At which strain along [0001] under uniaxial stress does the mean nearest-neighbour distance of Al2SbAs (P3m1) reach 2.539 Å, give or take 0.002 Å? Calculations with PBE in Quantum ESPRESSO can answer that. Only -1, 0, +1 and +2 % are available as settings for the runs.

We start at 0 % and get 2.544 Å.

The value so far is too high. Since stretching a crystal usually moves its atoms apart, the next setting to try is -1 %, which gives 2.536 Å. No setting hits the target. The target of 2.539 Å lies between the results for -1 % and 0 %, two neighbouring settings, yet neither comes within the tolerance. The closest is -1 %, at 2.536 Å. A straight line between the two results would reach the target at about -0.6 %.